### Identifying a crystal of suitable mean nearest-neighbour distance among crystals of space group P2_13

The search covers 10 crystals of space group P2_13 and seeks a mean nearest-neighbour distance of 2.43 Å, within 0.02 Å. The mean nearest-neighbour distance of each candidate is calculated separately with LDA in GPAW.

The following table gives the known mean atomic mass of every candidate.

```
candidate,mean atomic mass (u)
PdBiSe,131
HfSO,76
RuGe,87
PtBiSe,161
AlPt,111
TiSO,32
MnSi,42
ZrSO,46
PtGe,134
ReSi,107
```

Among crystals of space group P2_13, a higher mean atomic mass mostly goes with a larger mean nearest-neighbour distance, according to earlier results. The search makes use of this.

The search starts with ZrSO, whose mean nearest-neighbour distance comes out as 2.22 Å. Too low a value calls for a higher mean atomic mass, so RuGe (87 u) follows. It gives 2.43 Å. With this result the search for a crystal matching 2.43 Å is complete.